The pressure giving BaCaW2O8 (I-4) a density of 6.6 g/cm³ (within 0.1 g/cm³) is sought. Each run uses r2SCAN in the unnamed code. Runs are available only at 0, 5, 10 and 15 GPa.

Initial setting 15 GPa, result 7.2 g/cm³.

10 GPa was chosen next because pressure raises the density and the value so far is too high. It gives 7.0 g/cm³.

Estimate by straight line: 0.0 GPa. Next run at 0 GPa: 6.2 g/cm³.

From a linear fit to the last two runs, target near 5.0 GPa. Closest setting 5 GPa gives 6.6 g/cm³.

The result is close enough to 6.6 g/cm³. Search ends.